The biaxial strain in its plane that gives NaBiCl4 (single layer) a chosen minimum direct gap

The target is a minimum direct gap of 2.808 eV for NaBiCl4 (single layer), within 0.010 eV. The setting to vary is biaxial strain in its plane. Each run uses LDA in GPAW. These calculations used fixed structures. They had been relaxed earlier with PBEsol. The settings at which a calculation may be performed are restricted to 0, +1, +2 and +4 %.

A first calculation at 0 % gives 2.916 eV.

An end setting was tried first, and the value was too high. The remaining settings all lie on one side of it. Next comes +2 %, which gives 2.811 eV. The target is 2.808 eV, and this is within the tolerance. We stop here.